Candidates: 13 crystals of space group Cm. Wanted: a band gap of 1.249 eV, tolerance 0.050 eV. The band gap is computed candidate by candidate with r2SCAN in VASP 6.6.1. The following table gives the formation energy of each candidate. All values come from earlier calculations.

| candidate | formation energy (eV/atom) |
|---|---|
| Cd5HgS6 | -0.69 |
| HfTi2WO8 | -3.08 |
| MgSiO3 | -2.75 |
| Si8GeSn2C | 0.35 |
| AlInSbP | -0.30 |
| Si5Sn7 | 0.14 |
| AlIn6As7 | -0.42 |
| Cd4Te2SeS | -0.64 |
| ZnSiO3 | -2.22 |
| GaB4As5 | -0.07 |
| ZrHfTi2Si8 | -0.57 |
| Ag10SbPS8 | -0.17 |
| Si2GePb5 | 0.33 |

For crystals of space group Cm, earlier results link formation energy and band gap. A higher formation energy mostly means a smaller band gap. The next candidate is chosen on that basis.

The search starts with Si8GeSn2C, which gives 0.000 eV.

That is too low. Next comes a crystal with a lower formation energy: ZnSiO3, at -2.22 eV/atom. It gives 1.352 eV.

Too high. So the next pick has a higher formation energy. Cd5HgS6, with -0.69 eV/atom, gives 1.190 eV.

Search closed with no hit. Lower bound on formation energy: -2.22 eV/atom. Upper bound: -0.69 eV/atom. Both come from the results so far and the rule behind the search. The untried candidates all lie outside these bounds. Nearest result: Cd5HgS6, 1.190 eV.